Using PBEsol in VASP, we look for the pressure at which AlCuO2 (R-3m) reaches an elastic constant C12 of 87 GPa, allowing 1 GPa either way. The available settings are 0, 2, 4, 6 and 8 GPa, and no others can be run.

Starting at 0 GPa, we get 77 GPa. The first run already used the setting at one end of the range, and the result came out too low. That leaves only the settings on one side, so the next run uses 4 GPa, which gives 87 GPa. With that, the result is inside the tolerance and no further runs are needed.